The question addressed is which biaxial strain in the (001) plane brings the band gap of PbS (rock salt) to 0.332 eV, within 0.009 eV. Answers are obtained from PBE calculations carried out in GPAW. Within this study, a crystal can be evaluated at -1.5, -0.75, 0, +0.75 and +1.5 % only.

At +1.5 %, the initial calculation yields 0.506 eV. The initial calculation was made at an extreme setting and produced a value above the target. This leaves only settings on one side, and the search proceeds to 0 %, for which the result is 0.431 eV.

A straight line through the last two results reaches the target at about -1.98 %. The nearest available setting, -1.5 %, gives 0.329 eV. The result lies within the tolerance, so the search is concluded.